A search over point defects in crystals that contain bismuth for a chosen value of maximum gap near the Fermi level

Our task is to find, among 15 point defects in crystals that contain bismuth, a crystal whose maximum gap near the Fermi level is 0.967 eV, within 0.100 eV. Each candidate is calculated in turn with PBEsol, using VASP 6.6.1. For each candidate, the table lists the distance to the site's neighbours from earlier calculations.

\begin{tabular}{lrrr}
\hline
candidate & crystal structure & defect & mean distance to neighbours (Å) \\
\hline
YBi2ClO4 & P4/mmm & 25\% Cd & 2.1717 \\
NaBiTe2 & R3m & 25\% Mg & 2.7951 \\
Bi2SeO2 & I4/mmm & N-doped, cell of 25 atoms & 2.2487 \\
NbSi2BiO8 & I-4m2 & F-doped, cell of 36 atoms & 1.6740 \\
ScBiO3 & R3c & La-doped, cell of 30 atoms & 2.3715 \\
Li7BiO6 & R3 & Cl-doped, cell of 28 atoms & 2.4060 \\
LaBiTe2O & P4/nmm & Se-doped, cell of 30 atoms & 2.6599 \\
LaAl2BiO6 & R32 & Mg-doped, cell of 40 atoms & 2.1566 \\
SiBi12O20 & I23 & H-doped, cell of 33 atoms & 2.2294 \\
ZrCoBi & half-Heusler & Sn-doped, cell of 24 atoms & 2.6417 \\
Li2Mg2BiAs & P-4m2 & 12.5\% Sn & 2.7963 \\
Al3GaBiSb3 & Pmm2 & Sn-doped, cell of 32 atoms & 2.8572 \\
TlBiTeSe & R3m & As-doped, cell of 28 atoms & 3.0559 \\
BiSbTeSe2 & – & 14.3\% I, sheet & 3.3153 \\
BiBrO & – & Sn-doped, sheet, cell of 24 atoms & 2.1993 \\
\hline
\end{tabular}

For point defects in crystals that contain bismuth, earlier results suggest that distance to the site's neighbours and maximum gap near the Fermi level mostly move in opposite directions. A candidate with a larger distance to the site's neighbours is therefore likely to have a smaller maximum gap near the Fermi level, and we choose accordingly.

The first candidate is BiSbTeSe2 with 14.3% I, and its maximum gap near the Fermi level comes out as 0.774 eV. Since we are below the target, we choose a crystal with a smaller distance to the site's neighbours. As-doped TlBiTeSe, at 3.0559 Å, gives 0.267 eV. The value for As-doped TlBiTeSe lies further from the target, which the rule of thumb did not predict. So the distance to the site's neighbours is not all that matters, and we go on. We fall short of the target, so the next candidate is NaBiTe2 with 25% Mg, with a smaller distance to the site's neighbours of 2.7951 Å. Its result is 0.337 eV. The value lies below the target. Moving to a smaller distance to the site's neighbours, we calculate Cl-doped Li7BiO6, whose distance to the site's neighbours is 2.4060 Å, and get 1.978 eV. A linear estimate from the last two results points to a distance to the site's neighbours of about 2.6457 Å. Of those left, Sn-doped ZrCoBi is nearest at 2.6417 Å. It gives 0.956 eV. This value is within the tolerance, so this crystal is the one we wanted.